We looked for the thickness of a hydrogen-capped film with (11-20) faces at which the ionisation energy of Ge (P6_3/mmc) comes to 4.726 eV, give or take 0.030 eV. All runs were done with LDA in SIESTA 5.4.2. These calculations start from structures that were relaxed with PBEsol beforehand. Runs exist for 6, 8, 10 and 12 Å and for no other settings.

Starting at 6 Å, we get 5.021 eV. An extreme setting was tried first. The value there is too high. Only one direction is left open. Setting 10 Å is run next. It yields 4.526 eV. Somewhere between 6 Å and 10 Å the target is reached. A run at 8 Å, in that range, gives 4.708 eV. This is close enough to the target of 4.726 eV, and the search ends after three runs.

All runs mentioned so far are collected below, in the order they were carried out.

| thickness (Å) | ionisation energy (eV) |
|---|---|
| 6 | 5.021 |
| 10 | 4.526 |
| 8 | 4.708 |